Calculations with PBEsol in VASP 6.6.1 are used to find a thickness of a film with (100) faces for Zr5C2N3 (C2/m). At that setting, the mean nearest-neighbour distance should equal 2.212 Å within 0.004 Å. Only the settings 3.6, 7.3, 10.9 and 14.6 Å can be computed. Values between them are not available.

At 3.6 Å, the starting point, the value is 2.135 Å. The value from the first run is too low. That run used the outermost setting, so nothing lies further in that direction. We therefore turn to 10.9 Å, and obtain 2.187 Å.

The direction was correct, yet the target was not reached. We continue to 14.6 Å. The result is 2.215 Å. The result is close enough to 2.212 Å. The search is complete after three runs.